**Which biaxial strain in the (100) plane gives the target in-plane stress for Mn2AlSb (P2_1)**

The target was an in-plane stress of -1.4 GPa for Mn2AlSb (P2_1), with a tolerance of 0.3 GPa, and the setting to find was the biaxial strain in the (100) plane. All runs used PET-OMat-S in UPET. Runs were possible at -1.6, -0.8, +0.8 and +1.6 % and at no other settings.

The starting point was +0.8 %, and the run there gave 1.5 GPa. With the result too high, I used the fact that more stretching needs more tensile stress to pick the side of the next step. -1.6 % gave -3.2 GPa.

From a linear estimate based on the last two runs, the target lay at about -0.68 %. I used -0.8 %, the nearest setting available, and got -1.6 GPa. The result was within the tolerance, which ended the search after three runs.